Among 9 sheets that contain magnesium, I wanted to find one with an electron affinity of 2.4 eV, allowing 0.1 eV. Rather than calculating all of them, I computed the electron affinity with PW91 in GPAW 26.7.0 for one candidate after another.

For each candidate I already have the mean nearest-neighbour distance from previous calculations, which the following table lists.

```
candidate	mean nearest-neighbour distance (Å)
MgCl2	2.522
Mg3Br4Cl2	2.601
Mg2GeBr6	2.714
MgBr2	2.698
MgCdCl4	2.557
Mg2SnBr6	2.734
Mg2PbBr6	2.739
Mg3Br5Cl	2.626
Mg3BrCl5	2.539
```

Earlier results for sheets that contain magnesium show that those with a larger mean nearest-neighbour distance mostly have a larger electron affinity. I use this to guide the choice of the next candidate. For Mg2PbBr6, the first candidate, I obtain 3.5 eV. Since the value exceeds the target, the next candidate should have a smaller mean nearest-neighbour distance. I chose MgCdCl4 (2.557 Å) and obtained 3.8 eV. The result for MgCdCl4 does not follow the rule of thumb and lies further from the target. The mean nearest-neighbour distance is therefore not the only factor, and I continue. Since the value exceeds the target, the next candidate should have a smaller mean nearest-neighbour distance. I chose MgCl2 (2.522 Å) and obtained 2.3 eV. This crystal is the one sought, and three runs were enough to find it.